**Matching a wanted density among crystals of two elements**

This report tracks a search among 10 crystals of two elements for a density of 5.9 g/cm³ within 0.3 g/cm³, using PBE in CP2K, one candidate per run.

The mean atomic mass of each candidate is already known:

```
candidate,mean atomic mass (u)
NiGe (zinc blende),66
LiHf5 (P-62m),150
TiSe (Pnma),63
GaP (NiAs type),50
VB2 (P6/mmm),24
GaPb (I-4m2),138
LaPb3 (Cu3Au type),190
MoP (NiAs type),63
YPt3 (Cu3Au type),169
AlRu (CsCl type),64
```

Earlier results for crystals of two elements show that those with a higher mean atomic mass mostly have a higher density. This guides the choice.

We start with YPt3. Its density comes out as 16.0 g/cm³.

Above target. The next candidate, VB2, has a lower mean atomic mass of 24 u and gives 5.1 g/cm³.

A linear estimate from the last two results places the target near a mean atomic mass of 35 u. The closest remaining candidate is GaP, at 50 u, which gives 4.8 g/cm³.

The result for GaP runs against the rule of thumb, showing that mean atomic mass is not the only factor. We continue. Since the value is too low, we pick NiGe, whose mean atomic mass is higher at 66 u. The result is 5.7 g/cm³.

The target of 5.9 g/cm³ is met, and the search ends with this crystal.